# Searching crystals of space group Cmmm for a target linear thermal expansion coefficient at 300 K

Among 13 crystals of space group Cmmm, we look for a crystal whose linear thermal expansion coefficient at 300 K equals 19 ×10⁻⁶/K within 1 ×10⁻⁶/K. Each candidate is calculated in turn with PET-OMAD-S in UPET.

The following table gives the bulk modulus of each candidate as obtained in earlier calculations.

| candidate | bulk modulus (GPa) |
|---|---|
| NbMo | 202 |
| Al3Ag | 89 |
| TaW3 | 262 |
| Li5Mg3 | 22 |
| TaNbMo2 | 210 |
| Al3Pt5 | 209 |
| TiAl3 | 100 |
| Si2SnPbO8 | 218 |
| NbMo3 | 231 |
| TiMo | 170 |
| Si2GeSnO8 | 245 |
| Al3Pd5 | 167 |
| ScHfCo4Si4 | 176 |

In earlier results for crystals of space group Cmmm, the linear thermal expansion coefficient at 300 K is mostly smaller where the bulk modulus is higher. This guides which candidate we examine next.

1. The search begins with Al3Pd5, which yields 12 ×10⁻⁶/K.
2. Being below the target, this points to a crystal with a lower bulk modulus, and TiAl3, at 100 GPa, yields 10 ×10⁻⁶/K.
3. The result for TiAl3 moves away from the target, against the rule of thumb, so bulk modulus alone does not determine the outcome. We continue the search. Being below the target, this points to a crystal with a lower bulk modulus, and Li5Mg3, at 22 GPa, yields 34 ×10⁻⁶/K.
4. The straight line through the last two results meets the target at a bulk modulus of about 71 GPa, so Al3Ag, with 89 GPa, comes next. It gives 19 ×10⁻⁶/K.

This crystal meets the requirement, and no further candidates need checking.